## The pressure at which SrZrAl2O6 (P4/mmm) reaches the mean nearest-neighbour distance I was after

For SrZrAl2O6 (P4/mmm), I searched for the pressure that sets its mean nearest-neighbour distance to 1.975 Å, within 0.001 Å, using rigid-ion Morse in LAMMPS. The settings available to me were limited to 0, 3, 6 and 9 GPa.

My first run, at 9 GPa, gives 1.967 Å. So far the value was too low. It is well established that pressure usually brings the atoms closer together, so the next setting to try was 3 GPa, and it gave 1.982 Å.

By a straight line through the last two points, the target should lie around 5.8 GPa. At 6 GPa, the nearest setting, the result is 1.974 Å. That result lies within the tolerance, so three runs were all it took.